Here 10 crystals of two elements are screened for an electronic permittivity of 8.17, with a tolerance of 0.20, by calculating one candidate after the other with PBE+D3(BJ) in Quantum ESPRESSO. The crystal structures were relaxed beforehand with PBEsol. For each candidate, the band gap is known from previous calculations and is shown below.

```
candidate,structure,band gap (eV)
AlP,zinc blende,1.595
BeSe,zinc blende,2.612
RbCl,rock salt,5.057
GaN,wurtzite,1.981
SiO2,P3_221,5.842
CsCl,rock salt,5.037
BAs,zinc blende,1.183
SiC5,P3m1,1.159
SiO2,P4_12_12,5.625
BeTe,zinc blende,1.910
```

In earlier results for crystals of two elements, those with a larger band gap have mostly had a lower electronic permittivity, and this guides the choice here.

For the first candidate, SiO2 (P3_221), the calculated electronic permittivity is 2.46. As the result lies below the target, the search continues with BeTe, where the band gap is smaller at 1.910 eV, and obtains 7.54. Drawing a straight line through the two most recent results suggests a band gap near 1.422 eV, so the next candidate is AlP, with 1.595 eV, which yields 8.12. This crystal fits the requirement, so no further candidates need to be checked.